Picking a crystal by its net spin moment per atom among crystals that contain iron

We are looking among 13 crystals that contain iron for one with a net spin moment per atom of 1.9 μB, give or take 0.1 μB. Each candidate is calculated separately with PBEsol in SIESTA 5.4.2. The atoms sit where a prior PBE relaxation put them.

The table shows the density of states near the Fermi level of every candidate, taken from earlier calculations.

\begin{tabular}{lr}
\hline
candidate & DOS within 0.2 eV of the Fermi level (states/eV per atom) \\
\hline
FeCoNi (P3m1) & 1.214 \\
Fe2CuAuBi2 (P-4m2) & 0.955 \\
FeCo3 (C2/m) & 0.945 \\
ZnFePBr (Cm) & 0.657 \\
Fe4Co3Ni (P4/mmm) & 1.027 \\
Fe2Cu3Pt2 (I4/mmm) & 0.556 \\
FeCoB2 (Pmn2\_1) & 0.598 \\
AlFe3 (Fm-3m) & 0.913 \\
FeCuSO (P3m1) & 0.623 \\
MnFeCoNi (P4mm) & 0.837 \\
Fe2CoNi (P2/m) & 0.963 \\
Fe2Co2NiPt (P4/mmm) & 0.908 \\
FeMoB2 (I4\_1md) & 0.450 \\
\hline
\end{tabular}

Among crystals that contain iron, a higher density of states near the Fermi level has mostly gone with a larger net spin moment per atom in earlier results. That guides which candidate we try.

The first candidate is Fe4Co3Ni, and its net spin moment per atom comes out as 2.1 μB. Since that is too high, we choose Fe2CoNi, with a lower density of states near the Fermi level of 0.963 states/eV per atom, and obtain 1.9 μB. The search stops with this crystal, since it is the one we were looking for.